We now seek, among 8 films with (110) faces, a crystal with an ionisation energy of 5.80 eV, allowing 0.08 eV. The ionisation energy is obtained with r2SCAN in GPAW 26.7.0 for one candidate after another. All crystal structures were first relaxed with a different method, namely PBEsol, and then used in these calculations. We begin from the band gap of the candidates, available from earlier calculations and listed below.

```
candidate     crystal structure                    film  band gap (eV)
HfC(110)            zinc blende                   3.5 Å            0.8
LiAgCl2(110)                  –  7 Å, Ag at the surface            2.5
RbBr(110)             rock salt                  19.4 Å            4.5
InP(110)            zinc blende                  10.4 Å            1.3
TiC(110)            zinc blende                   6.7 Å            0.5
PbTe(110)             rock salt                   9.1 Å            1.1
AlN(110)            zinc blende                   9.3 Å            3.2
Cd2TeSe(110)                  –  9 Å, Se at the surface            1.6
```

Among films with (110) faces, a larger band gap has mostly gone together with a higher ionisation energy in earlier results, and the search makes use of this.

1. For InP(110), the first candidate, the calculation gives an ionisation energy of 5.41 eV.
2. The result lies below the target. We therefore turn to a crystal with a larger band gap, namely LiAgCl2(110) (2.5 eV), and obtain 6.18 eV.
3. A straight line through the last two results puts the target at a band gap of about 1.9 eV. Of the remaining candidates, Cd2TeSe(110) comes nearest, at 1.6 eV, and it gives 5.73 eV.

The calculation for Cd2TeSe(110) gives 5.73 eV, which meets the target. In all, three runs were needed.